Using SevenNet-0 in SevenNet, we calculated the formation energy for one candidate at a time in order to find which of 14 crystals of space group P3m1 that contain selenium reaches -0.78 eV/atom within 0.04 eV/atom.

The following table gives the known mean atomic mass of each candidate.

\begin{tabular}{lr}
\hline
candidate & mean atomic mass (u) \\
\hline
MgZn5Cd2Se8 & 75.5 \\
Mn5HgSe2S4 & 63.5 \\
Mg3Cd3Se2S4 & 58.0 \\
Zn4TeSe3 & 78.3 \\
Hg2SeS & 128.1 \\
Zn6SeS5 & 52.6 \\
Ca4SbAsSe & 62.3 \\
MgHg5Se3S3 & 113.4 \\
NiPdTeSe & 92.9 \\
MgCd2SeS2 & 65.4 \\
Mg4TeSe3 & 57.7 \\
Mg3TeSeS & 51.9 \\
Mg6TeSe5 & 55.7 \\
Zn2TeSe & 84.3 \\
\hline
\end{tabular}

In previous work on crystals of space group P3m1 that contain selenium, crystals with a higher mean atomic mass were found for the most part to have a higher formation energy. This observation informed the order in which candidates were examined.

The first candidate, Zn2TeSe, gave a formation energy of -0.58 eV/atom.

With the result above the target, the search moved to MgZn5Cd2Se8, whose mean atomic mass is lower at 75.5 u, and obtained -0.75 eV/atom.

As the value lies within the tolerance, this is the crystal sought, found after two runs.